Screening crystals that contain tellurium for a target mean nearest-neighbour distance

We screen 17 crystals that contain tellurium for a mean nearest-neighbour distance of 2.475 Å, within 0.030 Å, calculating one candidate after another with PET-MAD-S 1.6 in UPET 0.3.1. The mean atomic mass of each candidate is already known:

```
candidate           mean atomic mass (u)
Ga2TeS2 (I4/mmm)                   66.23
TeSe (Imma)                       103.29
BaCuTe2 (P4/nmm)                  114.02
YTe (rock salt)                   108.25
ScGeBiTe2S2 (Pmm2)                 92.27
GeSb2Te4 (I-4m2)                  118.08
Zn4TeSe2S (Pmm2)                   72.39
ZnPbTe2 (R-3m)                    131.94
SnPbTe2 (Pmm2)                    145.28
Hg3Pb2Te4Se (Imm2)                160.55
Zn3Hg3Te5Se (P3m1)                126.24
CdHgTeS (P4/mmm)                  118.16
Zn3Te2Se (P3m1)                    88.39
SrLi4TeC (R3m)                     36.43
Zn3TeSe2 (P3m1)                    80.28
K2BiSbTe4 (C2/m)                  114.92
CdHgTeSe (P3m1)                   129.89
```

The choice is guided by earlier results for crystals that contain tellurium: where the mean atomic mass is higher, the mean nearest-neighbour distance is mostly larger as well.

The first candidate is ScGeBiTe2S2, with a mean nearest-neighbour distance of 2.602 Å. The result is too high. Next is Zn3TeSe2, whose mean atomic mass is lower (80.28 u), giving 2.484 Å. The result meets the target of 2.475 Å within tolerance, and the search ends with this crystal after two runs.